## Tuning the lattice parameter a of K2Se (antifluorite) by pressure

For K2Se (antifluorite), we search for the pressure that gives a lattice parameter a of 7.50 Å within 0.02 Å. The runs use PBE in VASP 6.6.1. Calculations are available only at 0, 1, 2 and 3 GPa.

A first run at 0 GPa yields 7.75 Å.

So far the value is too high. The next setting is 2 GPa, chosen because pressure usually shortens the lattice parameters. It gives 7.50 Å. The run at 2 GPa gives 7.50 Å and meets the target.